Which of 10 films that contain fluorine has an electron affinity of 2.53 eV, within 0.07 eV? The electron affinity is calculated with PBEsol in VASP 6.6.1, one candidate at a time.

Each candidate has a band gap from earlier calculations. These are listed below.

<table>
<tr><th>candidate</th><th>crystal structure</th><th>film</th><th>band gap (eV)</th></tr>
<tr><td>PbF2(001)</td><td>P2_12_12_1</td><td>4.0 Å</td><td>5.0</td></tr>
<tr><td>Cs2NF(100)</td><td>Imm2</td><td>7.4 Å</td><td>0.7</td></tr>
<tr><td>BaCdPF(100)</td><td>P4/nmm</td><td>8.6 Å</td><td>1.2</td></tr>
<tr><td>SrZnAsF(100)</td><td>P4/nmm</td><td>6.1 Å</td><td>0.5</td></tr>
<tr><td>SrCaF4(11-20)</td><td>R-3m</td><td>4.0 Å</td><td>6.0</td></tr>
<tr><td>BaZnF4(110)</td><td>Cmc2_1</td><td>8.0 Å</td><td>4.5</td></tr>
<tr><td>CsF(110)</td><td>rock salt</td><td>17.1 Å</td><td>4.5</td></tr>
<tr><td>SrF2(010)</td><td>Pnma</td><td>3.8 Å</td><td>6.9</td></tr>
<tr><td>K2NaF3(110)</td><td>–</td><td>11 Å, Na at the surface</td><td>4.7</td></tr>
<tr><td>Li2BrF(11-20)</td><td>–</td><td>8 Å, F at the surface</td><td>4.9</td></tr>
</table>

Previous results on films that contain fluorine indicate that the electron affinity is mostly smaller when the band gap is larger. This trend directs the search.

First, PbF2(001) is calculated. Result: 1.60 eV. The value is too low. The candidate BaCdPF(100) has a smaller band gap, 1.2 eV, and its result is 2.54 eV. The search ends with this crystal.